The task is to find the strain along [0001] under uniaxial stress at which Ga5Sb3As2 (R3m) has a transverse strain of -0.6 %, to within 0.1 %. The calculations use PET-OMAD-S in UPET 0.3.1. Calculations are available only at the following settings: -3, -1.5, +1.5 and +3 %.

A first calculation at -3 % yields 0.7 %.

The value so far is too high. Since a crystal that is stretched in one direction usually shrinks across it, the next setting to try is -1.5 %, which gives 0.3 %.

The last two results, joined by a straight line, reach the target at about +1.9 %. Taking the nearest available setting, +1.5 %, gives -0.3 %.

A linear estimate from the last two results puts the target near +3.0 %. We run the closest available setting, +3 %, and obtain -0.6 %.

Since this lies within the tolerance, the search is finished.

The complete set of runs described here is given in the table that follows, in chronological order.

| strain (%) | transverse strain (%) |
|---|---|
| -3 | 0.7 |
| -1.5 | 0.3 |
| 1.5 | -0.3 |
| 3 | -0.6 |